Which of the crystals that contain magnesium has the desired minimum direct gap?

Out of 10 crystals that contain magnesium, we look for a crystal whose minimum direct gap comes to 0.747 eV, allowing 0.060 eV. Its minimum direct gap is computed candidate by candidate with PBE in VASP 6.6.1. From earlier calculations, we know the mean nearest-neighbour distance of each candidate. The values are collected in the table below.

| candidate | structure | mean nearest-neighbour distance (Å) |
|---|---|---|
| MgCdS2 | P3m1 | 2.49 |
| K2MgSiO4 | F-43m | 2.11 |
| Ca2MgZn2O5 | R3m | 2.04 |
| Mg5HgO6 | P2/m | 2.14 |
| MgZn3Se4 | Pmm2 | 2.50 |
| MgGeN2 | Pna2_1 | 1.93 |
| Mg3Cd4Te6Se | R3m | 2.80 |
| Mg2InTlH6 | P4/mmm | 2.17 |
| Mg2ZnCdS4 | P3m1 | 2.44 |
| MgO | Pm-3n | 1.99 |

Earlier results for crystals that contain magnesium show that those with a larger mean nearest-neighbour distance mostly have a smaller minimum direct gap. This trend guides the choice of which candidate to try next. For the first candidate, MgCdS2, the minimum direct gap is found to be 1.917 eV. That result is too high, so a crystal with a larger mean nearest-neighbour distance comes next: Mg3Cd4Te6Se, whose mean nearest-neighbour distance is 2.80 Å. It gives 0.724 eV. This is within the tolerance around the target of 0.747 eV, so the crystal sought has been found.